Among 15 crystals that contain indium, a crystal is sought with a Young's modulus of 85 GPa, within a tolerance of 5 GPa. The Young's modulus of each candidate is calculated in turn with SevenNet-0, using SevenNet 0.13.0. Previous calculations supply the following values of the formation energy for the candidates.

<table>
<tr><th>candidate</th><th>formation energy (eV/atom)</th></tr>
<tr><td>GaInAsN (I2_12_12_1)</td><td>-0.01</td></tr>
<tr><td>AlGaInAs3 (Cm)</td><td>-0.36</td></tr>
<tr><td>AlIn2SbAs2 (P3m1)</td><td>-0.24</td></tr>
<tr><td>ZnIn4SnN6 (Cm)</td><td>0.04</td></tr>
<tr><td>Mg3ScAl3In2O12 (Cm)</td><td>-2.66</td></tr>
<tr><td>Ga3In3As5P (P1)</td><td>-0.28</td></tr>
<tr><td>Al3GaIn4N8 (Pm)</td><td>-0.50</td></tr>
<tr><td>Mg3In2GeO8 (Cm)</td><td>-2.11</td></tr>
<tr><td>ScGa2InN4 (P-42m)</td><td>-0.61</td></tr>
<tr><td>Ti3InO6 (R3)</td><td>-2.56</td></tr>
<tr><td>GaIn5As2N4 (P31m)</td><td>0.12</td></tr>
<tr><td>ZnInNiAs (P3m1)</td><td>-0.17</td></tr>
<tr><td>GaIn4Sb3As2 (I-4m2)</td><td>-0.15</td></tr>
<tr><td>ScGa2InO6 (P3m1)</td><td>-2.13</td></tr>
<tr><td>In5AsP4 (Imm2)</td><td>-0.22</td></tr>
</table>

Previous results for crystals that contain indium indicate that the Young's modulus is mostly lower where the formation energy is higher. This relation informs the selection.

1. The first candidate is Al3GaIn4N8, for which the Young's modulus comes out as 185 GPa.
2. This result is too high, so a crystal with a higher formation energy is taken next: GaIn5As2N4, with a formation energy of 0.12 eV/atom. It gives 65 GPa.
3. Drawing a straight line through the two most recent results, the target corresponds to a formation energy of approximately 0.02 eV/atom. The closest remaining candidate is ZnIn4SnN6, at 0.04 eV/atom, which gives 135 GPa.

On the basis of the results obtained so far and the criterion that guided the search, the desired crystal would be expected to have a formation energy between 0.04 eV/atom and 0.12 eV/atom. None of the remaining candidates falls within this interval, and the search therefore ends without a match. The closest result was that of GaIn5As2N4, at 65 GPa.